This search fixes the biaxial strain in the (0001) plane for which Al4Se3S (P3m1) reaches a volume per atom of 22.04 Å³, give or take 0.02 Å³. Calculations: PET-OMAD-S+D3(BJ), UPET 0.3.1. The only settings we can calculate are -1.5, -1, -0.5 and 0 %.

We begin with 0 %, which yields 22.53 Å³. The value so far is too high. Since stretching a crystal usually gives it more volume, the next run moves to −1 %, which gives 22.21 Å³. Drawing a straight line through the last two points puts the target near −1.53 %. At −1.5 %, the nearest option, we obtain 22.04 Å³. The result falls within the tolerance, and the search ends.

The following table collects the runs above in chronological order.

| strain (%) | volume per atom (Å³) |
|---|---|
| 0 | 22.53 |
| −1 | 22.21 |
| −1.5 | 22.04 |